# Picking one of the crystals of three elements by its maximum zone-centre phonon frequency without LO shift

Our goal is a crystal with a maximum zone-centre phonon frequency without LO shift of 290.63 cm⁻¹, within 20.00 cm⁻¹, among 12 crystals of three elements. With PET-OMAD-S in UPET 0.3.1, we calculate one candidate at a time until we find one.

The table below lists the mean nearest-neighbour distance of every candidate, taken from earlier calculations.

```
candidate          mean nearest-neighbour distance (Å)
PdPtTe2 (R3m)                                   2.6220
NbVB (P3m1)                                     2.1510
BaRu2As2 (I4/mmm)                               2.6185
ZnAl4Pd (I422)                                  2.5989
VGaO4 (Cmmm)                                    1.8732
HfTiGe2 (Pmn2_1)                                2.6085
LiSiGe (R3m)                                    2.4954
ZrHfO4 (Pc)                                     2.0596
ZnHgS2 (P3m1)                                   2.3743
Mg2Pd3O8 (P6_3mc)                               1.9822
PbTiO3 (P4mm)                                   1.9951
Zr5Al2C3 (R-3m)                                 2.4226
```

Among crystals of three elements, earlier results show that the maximum zone-centre phonon frequency without LO shift is mostly lower when the mean nearest-neighbour distance is larger, which gives us a sensible order in which to test the candidates.

1. The first candidate is ZrHfO4, and the calculation gives 707.42 cm⁻¹.
2. The result lies above the target. Following the rule of thumb, we pick a crystal whose mean nearest-neighbour distance is larger, namely PdPtTe2 (2.6220 Å), and obtain 201.55 cm⁻¹.
3. A straight line through the last two results puts the target at a mean nearest-neighbour distance of about 2.5230 Å. Of the candidates left, LiSiGe is closest, at 2.4954 Å. It gives 436.57 cm⁻¹.
4. From the last two results, a linear estimate gives a mean nearest-neighbour distance of roughly 2.5740 Å. Among the candidates left, ZnAl4Pd is nearest with 2.5989 Å. The result is 313.17 cm⁻¹.
5. A straight line through the last two results puts the target at a mean nearest-neighbour distance of about 2.6178 Å. Nearest remaining: BaRu2As2 (2.6185 Å), which gives 277.20 cm⁻¹.

The search among the crystals is complete, since this one meets the target of 290.63 cm⁻¹.